Finding a crystal with a chosen mean nearest-neighbour distance among crystals of three elements

Which of these 14 crystals of three elements has a mean nearest-neighbour distance of 2.5544 Å, to within 0.0300 Å? To find out, we calculate the mean nearest-neighbour distance for one candidate at a time, using PBE in VASP.

The table below lists the mean atomic mass of each candidate, which is already known:

\begin{tabular}{lr}
\hline
candidate & mean atomic mass (u) \\
\hline
FeBS3 (R-3c) & 32.57 \\
LaGaO3 (R-3c) & 51.33 \\
Ti2NbGe6 (C222) & 69.38 \\
Si3Ge5Sn2 (P3m1) & 68.48 \\
RuBiO3 (cubic perovskite) & 71.61 \\
RbAu2Br3 (Cmcm) & 119.85 \\
Ga2InSb3 (P3m1) & 103.26 \\
In4Sb3N (P-43m) & 104.82 \\
Ga3AlN4 (Cmmm) & 36.52 \\
YNbSi2 (Pmn2\_1) & 59.50 \\
CoNi2Pt (P4mm) & 92.85 \\
MgPbO3 (R3c) & 55.90 \\
YAlNi (P-62m) & 58.19 \\
TiNbN2 (P4/mmm) & 42.20 \\
\hline
\end{tabular}

Among crystals of three elements, a higher mean atomic mass mostly goes together with a larger mean nearest-neighbour distance, as earlier results show. This gives us a useful hint for choosing the next candidate.

We start with Ga3AlN4, whose mean nearest-neighbour distance comes out as 2.0956 Å. Too low, so next comes RuBiO3 with a higher mean atomic mass of 71.61 u, giving 2.1552 Å. Since the value is too low, a crystal with a higher mean atomic mass is chosen next. This is In4Sb3N, with 104.82 u, and it gives 2.5033 Å. Too low. So the next pick has a higher mean atomic mass. RbAu2Br3, with 119.85 u, gives 2.8183 Å. Here the search stops without a result. If we follow the rule that guided it and look at the values gathered so far, the mean atomic mass we are after should be between 104.82 u and 119.85 u. No untried candidate sits inside those bounds. Of all the crystals we computed in four runs, In4Sb3N came closest, with a value of 2.5033 Å.